In this example, the question is at which share of La replaced by Sc the longitudinal speed of sound of LaP (rock salt) reaches 7.205 km/s, within 0.100 km/s. To answer it, we run calculations with PET-OMAD-S in UPET. You cannot pick any value you like here. Runs are possible at 0, 25, 50, 75 and 100 %, and at no other settings.

At 75 %, the first run comes out at 5.626 km/s. Too low so far. One run is not enough to tell the direction, so the next calculation is at 100 %, giving 7.161 km/s. That is within the tolerance of the target, so the search is finished.